AuSn (NiAs type): volume per atom against strain along [0001] under uniaxial stress

Which strain along [0001] under uniaxial stress brings the volume per atom of AuSn (NiAs type) to 22.84 Å³? We accept results within 0.02 Å³. Each run is done with VASP at the r2SCAN level. Runs can be done at -1.5, -0.75, 0, +0.75 and +1.5 % and nowhere else. Any answer has to come from one of these settings.

Run 1 is at 0 % and gives 23.00 Å³. The last result is too high. The relevant physics is that stretching a crystal usually gives it more volume. −0.75 % lies on the side this suggests. Its result is 22.92 Å³. A straight line through the last two runs reaches the target at about −1.50 %. The nearest available setting is −1.5 %, which gives 22.84 Å³. That is close enough to 22.84 Å³. We stop after three runs.

This table gathers all runs described so far. Each row is one run, in order.

```
strain (%),volume per atom (Å³)
0,23.00
-0.75,22.92
-1.5,22.84
```